Search over share of S replaced by Se for the wanted lattice parameter a of LiGaS2 (I-42d)

We want the share of S replaced by Se at which the lattice parameter a of LiGaS2 (I-42d) comes to 5.6701 Å, give or take 0.0100 Å, and we are finding it with HISS+SOC in the unnamed code. Only 0, 25, 50, 75 and 100 % are open to us as settings for the runs.

At 25 %, the starting point, the result is 5.6262 Å. That is too low, and one run doesn't tell us which way to go, so we tried 50 % next. It gives 5.6963 Å. No setting meets the tolerance. The neighbours 25 % and 50 % bracket the target of 5.6701 Å, with 50 % nearer at 5.6963 Å. Drawing a straight line between their results, we would expect 5.6701 Å at about 41 %.